Which of 9 films that contain titanium has a density of states near the Fermi level of 0.569 states/eV per atom, within 0.040 states/eV per atom? I calculate the density of states near the Fermi level with PBE in Quantum ESPRESSO 7.5, one candidate at a time. The mean nearest-neighbour distance of each candidate is known from earlier calculations and is listed below.

```
candidate        crystal structure    film  mean nearest-neighbour distance (Å)
ZrTiNbN3(010)                 Imm2   8.9 Å                                 2.14
TiNbCN(11-20)                  R3m   9.3 Å                                 2.09
Ti3Sn(001)                    Cmcm   9.5 Å                                 2.79
Ti3Nb(100)                  I4/mmm   4.0 Å                                 2.68
TiGa3(100)                  I4/mmm   5.7 Å                                 2.71
Zr2Ti2NbN5(100)               C2/m  18.2 Å                                 2.11
TiAu3(100)                  I4/mmm   4.3 Å                                 2.74
TiMo2(010)                    Fmmm   4.6 Å                                 2.56
ZrTiSi4(010)                  Amm2   5.4 Å                                 2.52
```

The choice follows what earlier results show for films that contain titanium, namely that the density of states near the Fermi level tends to rise with the mean nearest-neighbour distance.

First I calculate TiNbCN(11-20) and get 0.373 states/eV per atom. The result is below the target. Next is Zr2Ti2NbN5(100), with a larger mean nearest-neighbour distance of 2.11 Å, which gives 0.415 states/eV per atom. Since this falls short, the next candidate should have a larger mean nearest-neighbour distance. I choose ZrTiSi4(010), at 2.52 Å, and get 0.793 states/eV per atom. The result is above the target. Next is ZrTiNbN3(010), with a smaller mean nearest-neighbour distance of 2.14 Å, which gives 0.503 states/eV per atom. After four runs, I stopped the search at this point. The results so far and the rule guiding the search place the wanted crystal at a mean nearest-neighbour distance between 2.14 Å and 2.52 Å, yet none of the candidates I have not tried falls in that interval. The closest result was that of ZrTiNbN3(010), at 0.503 states/eV per atom.